## On the choice of biaxial strain in the (0001) plane for a given strain normal to the plane of FeIr (R-3m)

This search seeks the biaxial strain in the (0001) plane for which FeIr (R-3m) has a strain normal to the plane of 1.3 %, with a tolerance of 0.1 %. Each run is a PBEsol calculation performed in Quantum ESPRESSO. Within this study, a crystal can be evaluated at -3, -1.5, +1.5 and +3 % only.

The search begins at -1.5 %, where the result is 0.7 %.

The result up to this point is too low. Given that a crystal that is stretched in a plane usually gets thinner across it, the setting -3 % is examined next. It gives 1.3 %.

With this result inside the tolerance, the search is complete after two runs.